We search for the biaxial strain in the (001) plane that brings the volume per atom of In2TeSe (Cm) to 31.57 Å³ within 0.10 Å³, using PBE+D3(BJ) in VASP. Runs are available at -3.6, -2.4, -1.2 and 0 % and at no other setting.

A first calculation at -3.6 % gives 30.89 Å³.

It is known that stretching a crystal usually gives it more volume. As the present result is too low, the search continues with -2.4 % and finds 31.40 Å³.

The value moves toward the target without reaching it, so the next run goes further, to -1.2 %, and yields 31.89 Å³.

No available setting meets the tolerance. The neighbouring settings -2.4 % and -1.2 % bracket the target of 31.57 Å³, yet both miss it. Of the two, -2.4 % comes closest at 31.40 Å³. Linear interpolation places the target at about -2.0 %.